# Sheets that contain platinum: a search on ionisation energy

Which of 9 sheets that contain platinum gives an ionisation energy of 6.993 eV? We accept results within 0.090 eV. Calculations use PBE+D3(BJ) in VASP 6.6.1, one candidate at a time.

The table below shows the mean nearest-neighbour distance for each candidate. These values come from earlier calculations.

\begin{tabular}{lrr}
\hline
candidate & form & mean nearest-neighbour distance (Å) \\
\hline
Pt2Se3S & single layer & 2.4578 \\
PtO2 & 4 layers & 2.0454 \\
Pt3SnS8 & 2 layers & 2.4095 \\
NiPtO4 & single layer & 1.9282 \\
PtTe2 & turned 180°, Te over Te & 2.6895 \\
PtSeS & 3 layers & 2.4315 \\
PtSe2 & 2 layers & 2.5177 \\
PtSnS4 & 4 layers & 2.4274 \\
Pt3Se4S2 & single layer & 2.4540 \\
\hline
\end{tabular}

Earlier results for sheets that contain platinum show a trend. Those with a larger mean nearest-neighbour distance mostly have a lower ionisation energy. We use this to guide the choice.

1. We start with PtTe2. The result is 4.540 eV.
2. Too low. We move to a smaller mean nearest-neighbour distance and try PtO2 (2.0454 Å). The result is 6.936 eV.

This crystal meets the target of 6.993 eV within the tolerance. We stop here, after two runs.